Using PET-OMat-S in UPET 0.3.1, we search 11 crystals of space group R3m that contain phosphorus for one with an elastic constant C33 of 129.4 GPa, allowing a deviation of 3.0 GPa. Candidates are calculated one at a time.

From earlier calculations, the candidates have the following values of mean nearest-neighbour distance.

| candidate | mean nearest-neighbour distance (Å) |
|---|---|
| Zr2Co2SbP | 2.466 |
| Ga4SbAs2P3 | 2.446 |
| Al7As5P2 | 2.438 |
| ScAlP2 | 2.433 |
| NaBiPI | 2.957 |
| Ga2In5As3P4 | 2.547 |
| In7As5P2 | 2.636 |
| Al2In5Sb2P5 | 2.534 |
| Ga7As5P2 | 2.442 |
| SrAg4SbP | 2.786 |
| Al3Ga2Sb4P | 2.593 |

For crystals of space group R3m that contain phosphorus, a larger mean nearest-neighbour distance has mostly gone together with a lower elastic constant C33 in earlier results, and this helps us decide which candidate to try.

The search starts with In7As5P2, which gives 100.1 GPa. Since the result is below the target, we look for a smaller mean nearest-neighbour distance. Al2In5Sb2P5, at 2.534 Å, gives 109.1 GPa. The value falls short of the target, so we go to a smaller mean nearest-neighbour distance. For Ga4SbAs2P3 (mean nearest-neighbour distance 2.446 Å), the result is 89.2 GPa. For Ga4SbAs2P3, the value moved away from the target, contrary to the rule of thumb. This shows that the mean nearest-neighbour distance does not decide everything, and we continue. Since the result is below the target, we look for a smaller mean nearest-neighbour distance. ScAlP2, at 2.433 Å, gives 130.4 GPa. The search ends here, as this crystal matches what we were looking for.